The aim of this search is to find which of 13 films that contain aluminium has a work function of 3.998 eV, within 0.030 eV. The work function is calculated with PBE in VASP for one candidate at a time. For each candidate, the mean nearest-neighbour distance is already known from earlier calculations. These values are listed below.

```
candidate        crystal structure                     film  mean nearest-neighbour distance (Å)
Al2Cd(100)                  I4/mmm                    7.6 Å                                2.841
TiAlFe2(110)                     –   8 Å, Ti at the surface                                2.492
Al10Cu3Pt2(101)                  –  10 Å, Pt at the surface                                2.501
Al3In(0001)                      –   8 Å, In at the surface                                2.905
TiAlAs(010)                   Fdd2                   11.1 Å                                2.624
AlInPt(110)           half-Heusler                    8.8 Å                                2.598
AlSb(100)                    I-4m2                    5.5 Å                                2.910
Al2Mo(010)                    Cmmm                   18.2 Å                                2.636
Al2Au(110)            antifluorite                    8.6 Å                                2.626
Li5Al9In6(100)                   –  10 Å, In at the surface                                2.821
Al5Ni2(11-20)                 R-3m                    4.3 Å                                2.491
AlNiCu(100)                   Imm2                    4.1 Å                                2.485
Mg2Zr9Al(111)                    –   8 Å, Mg at the surface                                3.002
```

For films that contain aluminium, it is known from earlier results that the mean nearest-neighbour distance and the work function mostly move in opposite directions: those with a larger mean nearest-neighbour distance tend to have a smaller work function. This served as a guide in choosing. Starting with Al5Ni2(11-20), the calculated work function is 4.408 eV. As this is above the target, the next candidate is Li5Al9In6(100), whose mean nearest-neighbour distance of 2.821 Å is larger. Its calculation yields 4.029 eV. The last two results define a straight line that reaches the target at a mean nearest-neighbour distance of about 2.848 Å. Of the candidates not yet calculated, Al2Cd(100) (2.841 Å) is closest, and its result is 4.016 eV. With this result the search is complete: this crystal is the one that was looked for, and it took three runs to find it.